Biaxial strain in the (0001) plane and the density of Zr4Ge3Sn (P3m1)

The aim is to find the biaxial strain in the (0001) plane at which Zr4Ge3Sn (P3m1) has a density of 6.738 g/cm³ within 0.010 g/cm³, using PBEsol calculations in Quantum ESPRESSO 7.5. Runs are available only at -1.2, 0, +1.2 and +2.4 %.

At 0 %, the starting point, the result is 6.827 g/cm³.

Because stretching a crystal usually lowers its density, a value that is too high calls for a move toward +1.2 %. That run gives 6.739 g/cm³. This is within the tolerance, and the search ends.